Among 11 crystals of space group P2_1/c, a crystal with a volume per atom of 21.2 Å³, within 0.4 Å³, was sought by calculating the volume per atom of one candidate after another with r2SCAN in the unnamed plane-wave code.

Each candidate's mean atomic mass, which is known in advance, appears in the following table.

```
candidate  mean atomic mass (u)
K6Si2O7                   26.85
ScAl2InO6                 30.97
AlWO4                     45.80
TiSe2                     68.60
FeAsSe                    69.91
Li2SO4                    15.71
PdPtSe4                  102.90
NiPtGe2                   99.76
NaSb                      72.38
La2YScO6                  50.77
TiO2                      26.62
```

For crystals of space group P2_1/c, earlier calculations indicate that the volume per atom is mostly larger where the mean atomic mass is higher. The search made use of this.

For ScAl2InO6, the first crystal calculated, the volume per atom is 10.9 Å³. The value being too low, the search turns to NaSb, which has a higher mean atomic mass (72.38 u). Its calculated value is 29.8 Å³. From the last two results, a linear estimate points to a mean atomic mass of about 53.54 u. Among the crystals not yet calculated, La2YScO6 lies nearest, at 50.77 u, and gives 14.3 Å³. A linear estimate from the two latest results places the target near a mean atomic mass of 60.39 u. The nearest remaining crystal is TiSe2 (68.60 u), which yields 21.0 Å³. This crystal is therefore the one that was sought, and the search ended there.